Search among 16 crystals of space group Imm2 for a band gap of 0.710 eV, within 0.100 eV. Each candidate is calculated separately with TPSS, using VASP 6.6.1. The crystal structures had been relaxed with PBEsol beforehand.

The mean atomic mass is already known for each candidate and is listed below.

| candidate | mean atomic mass (u) |
|---|---|
| CoNiRuSi6 | 43 |
| Sr6GeSnO2 | 75 |
| Al2GaSb2As | 74 |
| GaIn2Sb2P | 96 |
| Sc2GeTe3Se | 89 |
| SiGeSn2O8 | 39 |
| Pb5Te2Se2S | 148 |
| Sn5Te2Se2S | 104 |
| CsRbIn2BrCl5 | 71 |
| ZrHfTiN3 | 60 |
| Hg3Pb2Te4Se | 161 |
| In3SbAsP | 95 |
| Al3AsP2 | 36 |
| Mg2SnH2O5 | 25 |
| Sr6GeCO2 | 64 |
| Mg2GeH2O5 | 20 |

In earlier results for crystals of space group Imm2, the mean atomic mass and the band gap mostly move in opposite directions: a higher mean atomic mass, a smaller band gap. This trend guides the search among the candidates.

Al3AsP2 is calculated first and gives 1.521 eV. The value is above the target. The next candidate, Sr6GeCO2, has a higher mean atomic mass of 64 u and yields 0.769 eV. This crystal meets the target 0.710 eV within the tolerance, so it is the one sought. The search ends after two runs.